Screening crystals of the CsCl type by elastic constant C12

Among 9 crystals of the CsCl type, we look for an elastic constant C12 of 155 GPa within 6 GPa, running PBEsol calculations in VASP for one candidate at a time.

For each candidate, the mean nearest-neighbour distance is already known from earlier calculations:

| candidate | mean nearest-neighbour distance (Å) |
|---|---|
| NaHg | 3.16 |
| AgBr | 3.02 |
| NaZn | 3.06 |
| CuPd | 2.57 |
| ZrCu | 2.79 |
| PdSi | 2.62 |
| NaCd | 3.19 |
| CaMn | 3.13 |
| MnNi | 2.48 |

Among crystals of the CsCl type, a larger mean nearest-neighbour distance mostly goes with a lower elastic constant C12, according to earlier results. The search uses this to pick candidates.

The first candidate is NaHg, and its elastic constant C12 comes out at 23 GPa. The last value lies below the target, so the next candidate needs a smaller mean nearest-neighbour distance. We choose PdSi (2.62 Å), which gives 167 GPa. To bring the value down, we take ZrCu, a crystal with a larger mean nearest-neighbour distance of 2.79 Å. The result is 121 GPa. With three runs complete, we find no crystal that meets the goal of 155 GPa. The data and the guiding rule call for a mean nearest-neighbour distance from 2.62 Å to 2.79 Å, and no untried candidate lies in that window. The closest we get is 167 GPa, for PdSi.